## Search among crystals that contain palladium by maximum zone-centre phonon frequency without LO shift

Among 12 crystals that contain palladium, the aim is a maximum zone-centre phonon frequency without LO shift of 321.52 cm⁻¹ within 6.00 cm⁻¹. Candidates are calculated one after another with PET-OMat-S in UPET. Known values of mean atomic mass for all candidates:

```
candidate,mean atomic mass (u)
CoCuPdSn (Pmm2),86.90
Ni9PdPt2 (Cmmm),85.40
Cu3Pd (Cu3Au type),74.26
Fe2CoPd5 (P4/mmm),87.84
Fe5Pd4Pt (P4/mmm),90.00
Li2MgMnPd4 (R-3m),64.85
Li2PdH4 (I4/mmm),17.76
PdAs2 (Pa-3),85.42
FePdSiGe (P2_1),65.75
PdPtSi4 (R-3m),68.97
TiPdSi4 (R-3m),44.44
MgZn2Pd (Heusler),65.37
```

In earlier results for crystals that contain palladium, those with a higher mean atomic mass were mostly the ones with a lower maximum zone-centre phonon frequency without LO shift. This is used to pick the next candidate.

Starting with Fe2CoPd5, the calculation gives 221.13 cm⁻¹. Too low. Moving to a lower mean atomic mass, the next choice is PdAs2 (85.42 u), which yields 251.66 cm⁻¹. With the value below the target, Ni9PdPt2 is tried next for its lower mean atomic mass of 85.40 u. The result is 260.06 cm⁻¹. For Cu3Pd, chosen for its lower mean atomic mass of 74.26 u after a result that was too low, the calculation gives 233.17 cm⁻¹. Against the rule of thumb, Cu3Pd moved the result away from the target. Clearly the mean atomic mass is not the only factor, and the search goes on. Since the result is too low, the next candidate has a lower mean atomic mass. PdPtSi4, with 68.97 u, gives 323.44 cm⁻¹. Since the result falls within the tolerance of the target, this crystal is the answer and the search ends.